Task: find which of 10 crystals of four elements has a minimum direct gap of 3.290 eV, within 0.060 eV. The minimum direct gap is calculated for one candidate at a time with mBJ in VASP. The geometries were taken from a previous relaxation with PBEsol. Candidates and their known mean atomic masses:

```
candidate  structure  mean atomic mass (u)
LiZnPSe4         I-4                    60
TiZn2GeO6         R3                    35
TiGe2SnO6     P4/mmm                    41
NaZnHI2         Pmmm                    69
HfGe2SnO6       P4/m                    54
CaZrAl2O6     P4/mmm                    28
Mg2GeSnN4         Pc                    37
Mg2SiSnO6         R3                    29
AlGaIn2N4        I-4                    48
KLiTa2Se6         R3                    88
```

For crystals of four elements, earlier results link a higher mean atomic mass to a mostly smaller minimum direct gap. The next candidate is chosen on that basis.

1. LiZnPSe4 is calculated first and gives 2.634 eV.
2. Since the result is below target, AlGaIn2N4 is chosen for its lower mean atomic mass of 48 u. It gives 2.000 eV.
3. Against the rule of thumb, the result for AlGaIn2N4 increased the distance to the target. Mean atomic mass does not account for everything, so further candidates are calculated. Since the result is below target, CaZrAl2O6 is chosen for its lower mean atomic mass of 28 u. It gives 3.306 eV.

That matches the target of 3.290 eV, so this crystal is the one sought. The search is complete after three runs.